For ZnGeN2 (R-3m), the biaxial strain in the (0001) plane giving an effective electron mass of 0.35 mₑ within 0.01 mₑ is located with PBE calculations in FLEUR. The structures had been relaxed with PBEsol before these calculations. Runs exist for -2.4, -1.2, 0, +1.2 and +2.4 % and for no other setting.

A first run at +2.4 % gives 0.54 mₑ. With the first run at an end of the range and its value too high, the remaining candidates all lie on one side. +1.2 % comes next and yields 0.45 mₑ. From a straight line through the last two results, the target lies at about -0.1 %. We run at 0 %, the nearest setting available, and obtain 0.40 mₑ.

A linear estimate from the last two runs puts the target at about -1.2 %. The nearest setting available is -1.2 %, which gives 0.37 mₑ. A straight line through the last two runs reaches the target at about -2.0 %. The nearest available setting, -2.4 %, gives 0.35 mₑ. The result matches the target of 0.35 mₑ within tolerance, and no further runs are needed.